# The formation energy of crystals that contain zirconium: selecting a candidate with a desired value

The search covers 13 crystals that contain zirconium, of which one with a formation energy of -0.587 eV/atom, to within 0.100 eV/atom, is required. Each candidate is calculated individually with MACE-MPA-0 in MACE.

The table below lists the mean nearest-neighbour distance of each candidate, taken from earlier calculations.

```
candidate	structure	mean nearest-neighbour distance (Å)
Sc2ZrAs2SeS	Pmmm	2.650
Zr4Al3Ga	Pmmm	2.981
ZrCdO3	R32	2.153
ZrHf4N5	I4/m	2.243
ZrOs	CsCl type	2.849
Zr2WMoSi8	C222	2.597
ZrVSi2	Pmc2_1	2.491
ZrTa2C3	I4/mmm	2.227
MgZr2O5	Cmcm	2.054
NaLaZrTiO6	P2/m	2.106
Li2MgZrO4	I-4m2	2.121
ZrNbSnO6	P3m1	2.156
ZrO2	Pbcn	2.104
```

Earlier results for crystals that contain zirconium show that those with a larger mean nearest-neighbour distance mostly have a higher formation energy, and this guides the choice of candidates. For ZrO2, the first candidate, the calculation yields -3.500 eV/atom. This result is too low, so a crystal with a larger mean nearest-neighbour distance is taken next: Zr4Al3Ga, with a mean nearest-neighbour distance of 2.981 Å. It gives -0.465 eV/atom. On a linear estimate, the target should be met at a mean nearest-neighbour distance near 2.946 Å. ZrOs, with a mean nearest-neighbour distance of 2.849 Å, is the nearest of the remaining crystals and gives -0.524 eV/atom. This crystal is therefore the one sought, and the search ends.